The goal is a density of 14.04 g/cm³, within 0.01 g/cm³, for ZrW2 (cubic Laves). The setting to adjust is the strain along [111] under uniaxial stress, and each run uses PBEsol in VASP 6.6.1. The settings that can be run are -1.2, 0, +1.2 and +2.4 %, and nothing in between.

We start at 0 % and obtain 13.98 g/cm³. So far the result is too low, and it is known that stretching a crystal usually lowers its density. The search therefore continues with -1.2 % and obtains 14.04 g/cm³. Since this is within the tolerance, no further runs are needed. In total the search took two runs.